The search looks among 10 crystals that contain indium for one with a transverse speed of sound of 2.62 km/s, within 0.07 km/s. Each candidate is calculated in turn with SevenNet-l3i5 in SevenNet. The following table shows the volume per atom for each candidate, taken from earlier calculations.

| candidate | structure | volume per atom (Å³) |
|---|---|---|
| AlGa2In5Sb5P3 | Pm | 30.1 |
| In2SbP | P3m1 | 31.6 |
| ScAlInN3 | C2/m | 11.2 |
| Mg2Ga3InO8 | R-3m | 11.4 |
| Al2In4As5P | Cm | 27.0 |
| Sc2AlInO6 | R3 | 11.3 |
| ScTaInC | P3m1 | 16.8 |
| Al3GaIn2As3N3 | Cm | 18.6 |
| YGaIn2N4 | I-4 | 15.4 |
| In2CO | P3m1 | 16.8 |

In crystals that contain indium, the volume per atom and the transverse speed of sound mostly move in opposite directions, as earlier results show. Those with a larger volume per atom thus tend to have a lower transverse speed of sound. This guided the search.

The first candidate is Al2In4As5P. Its transverse speed of sound is 2.34 km/s. The result is too low. The next crystal, Al3GaIn2As3N3, has a smaller volume per atom of 18.6 Å³. It yields 2.29 km/s. The result for Al3GaIn2As3N3 moved away from the target. This goes against the rule of thumb. The volume per atom is not all that counts. The search continues. Since the value is too low, the next candidate should have a smaller volume per atom. ScTaInC, with 16.8 Å³, gives 2.63 km/s. This is the crystal that was looked for. No further crystals were checked.